Which of 10 films that contain sulfur has an ionisation energy of 4.93 eV within 0.04 eV? Candidates calculated in turn with PBE using VASP 6.6.1.

From earlier calculations, band gap is already available for each candidate:

```
candidate,crystal structure,film,band gap (eV)
Na3AsS4(001),P-42_1c,18.0 Å,1.673
CuAgAs2S2(100),Pmn2_1,5.8 Å,1.090
Mg5Te2S3(100),I-4m2,4.3 Å,1.810
InCuSeS(010),Cc,8.1 Å,0.649
Zn5Se3S2(100),I-4m2,8.0 Å,1.973
CuAsS(100),Pnma,5.7 Å,0.192
Zn2Cd2HgS5(11-20),R3m,6.1 Å,1.637
CdS(11-20),wurtzite,6.3 Å,1.998
In2CS(11-20),R3m,7.7 Å,0.551
Sr3Cd3Ge3Te8S4(100),–,"13 Å, S at the surface",0.795
```

Earlier results for films that contain sulfur show that a larger band gap mostly goes with a higher ionisation energy. This guides the choice of candidates here. First candidate: Zn2Cd2HgS5(11-20). Ionisation energy: 5.89 eV. Above target. The next candidate, In2CS(11-20), has a smaller band gap of 0.551 eV and returns 4.92 eV. This is the crystal sought. Search closed.